Searching crystals of four elements for a target formation energy

The formation energy of 9 crystals of four elements is not yet known. One with -3.0472 eV/atom, within 0.1000 eV/atom, is wanted. They are calculated one at a time with r2SCAN+rVV10 in the unnamed code. The mean nearest-neighbour distance of each candidate is known from earlier calculations. The table lists it.

\begin{tabular}{lr}
\hline
candidate & mean nearest-neighbour distance (Å) \\
\hline
CaLa2MnO6 (R-3) & 2.03 \\
Zn2In2Se3S (P4/mmm) & 2.75 \\
TiTa2CrO8 (Imm2) & 1.97 \\
Ba2LaNbO6 (C2/m) & 2.17 \\
In2CdSiO4 (P-3m1) & 1.99 \\
Al3CoNiCu (Amm2) & 2.40 \\
SiSnPbC (R3m) & 2.23 \\
Sr2ZrTiO6 (P4/mmm) & 2.14 \\
Al2Bi2Te3S3 (Pm) & 2.62 \\
\hline
\end{tabular}

Among crystals of four elements, those with a larger mean nearest-neighbour distance mostly have a higher formation energy. Earlier results show this. The search uses it.

The search starts with Zn2In2Se3S. The result is -0.5581 eV/atom.

The value is too high. So the next pick is SiSnPbC, whose mean nearest-neighbour distance is smaller, at 2.23 Å. It gives 0.1787 eV/atom.

Against the rule of thumb, SiSnPbC moved the result further from the target. The mean nearest-neighbour distance alone does not settle it. The search continues. With the result above the target, we turned to TiTa2CrO8, whose mean nearest-neighbour distance of 1.97 Å is smaller, and found -3.0440 eV/atom.

This is the crystal that was sought. The search ends.